**Co2Pd4Si3 (Amm2): finding the thickness of a film with (010) faces that gives a wanted mean nearest-neighbour distance**

The question is which thickness of a film with (010) faces gives Co2Pd4Si3 (Amm2) a mean nearest-neighbour distance of 2.3336 Å, within 0.0004 Å. It was answered by calculations with PBEsol in the unnamed plane-wave code. Bear in mind that we can only look at 5.2, 10.3, 15.5 and 20.6 Å, since those are the settings for which runs can be done here.

Starting from 10.3 Å, the first result is 2.3317 Å. The value is below the target. With only one point the direction is not yet known, so we tried 15.5 Å next and got 2.3326 Å. The direction was right, but the step fell short. The next run, at 20.6 Å, gives 2.3336 Å. The search is finished: the result lies within the tolerance, reached in three runs.